For Si2GeO6 (C2), the density should reach 3.040 g/cm³, give or take 0.005 g/cm³. The setting varied is the strain along [100] under uniaxial stress, and each run uses rigid-ion Morse in LAMMPS. Runs are available only at the following settings: -2.4, -1.2, 0, +1.2 and +2.4 %.

At +1.2 %, the starting point, the result is 2.994 g/cm³. At this point the value is too low. We know that stretching a crystal usually lowers its density. Following that, the next choice is 0 %, and the result is 3.018 g/cm³. A linear estimate based on the last two runs suggests −1.1 %. Since −1.2 % is the nearest setting available, that is where the next run goes. It gives 3.041 g/cm³. This result is close enough to the target of 3.040 g/cm³, and the search stops after three runs.

Each run described above appears in the table below, in the order in which it was carried out.

```
strain (%)	density (g/cm³)
1.2	2.994
0	3.018
-1.2	3.041
```